### Searching among crystals of space group Pmmm for a crystal with a prescribed mean nearest-neighbour distance

We search 10 crystals of space group Pmmm for a crystal with a mean nearest-neighbour distance of 2.435 Å, accepting deviations up to 0.030 Å. Each candidate is calculated separately with SevenNet-l3i5 in SevenNet.

For every candidate the mean atomic mass is known in advance, and it is given in the table below.

| candidate | mean atomic mass (u) |
|---|---|
| HfSiGeSnO8 | 43.8 |
| KNaNbSbO6 | 37.3 |
| FeCoNiPt | 92.1 |
| CrFeNi2 | 56.3 |
| Zr3HfSe8 | 90.3 |
| MnFe2Ni5Pt4 | 103.4 |
| SiGe2SnO8 | 35.0 |
| Nb12Al3In | 81.9 |
| HfTi2SiO8 | 35.9 |
| HfTi3Si4 | 54.3 |

The choice of candidate follows a trend seen in earlier results for crystals of space group Pmmm: where the mean atomic mass is higher, the mean nearest-neighbour distance is mostly larger as well.

For Zr3HfSe8, with which the search opens, the result is 2.828 Å. To bring the value down toward the target, a crystal with a lower mean atomic mass is chosen next: CrFeNi2, at 56.3 u, which gives 2.446 Å. The crystal therefore matches the target within the tolerance and is the one the search was looking for.